We searched 9 crystals of space group I4/mmm that contain molybdenum for one with a shear modulus of 27 GPa (within 5 GPa). Candidates were calculated one after another with PBEsol in the unnamed plane-wave code. Values of formation energy for all candidates were available from earlier calculations:

\begin{tabular}{lr}
\hline
candidate & formation energy (eV/atom) \\
\hline
Al3Ru4Mo & -0.54 \\
Nb2Mo3 & -0.12 \\
W4Mo3 & -0.01 \\
Ti3MoC4 & -0.76 \\
Al3Mo2 & -0.09 \\
Ta2Mo3 & -0.19 \\
Ti2MoCN2 & -1.23 \\
Nb2MoCN2 & -0.74 \\
Nb7Mo & -0.03 \\
\hline
\end{tabular}

Earlier results had shown that, for crystals of space group I4/mmm that contain molybdenum, the formation energy and shear modulus mostly move in opposite directions, a higher formation energy going with a lower shear modulus. This informed the choice.

We started with Nb2Mo3, which gave 96 GPa.

Since the result was too high, we chose Nb7Mo, with a higher formation energy (−0.03 eV/atom). Its result was 26 GPa.

This crystal met 27 GPa, which ended the search after two runs.